At what strain along [001] under uniaxial stress does the band gap of C (diamond) reach 5.736 eV, to within 0.040 eV? Calculations with PBEsol0 in PySCF answer the question. The crystal structures had already been relaxed with PBE before these calculations were made. The calculations can only be run at a fixed set of settings, however: 0, +1.5, +3 and +4.5 %.

The first run, at 0 %, gives 6.469 eV. The search began at an extreme setting, and the result came out too high. That leaves settings on one side only. Trying +3 % next gives 5.961 eV. A straight line through the last two runs reaches the target at about +4.3 %. The nearest available setting is +4.5 %, which gives 5.722 eV. This falls within the tolerance of the target, and the search ends after three runs.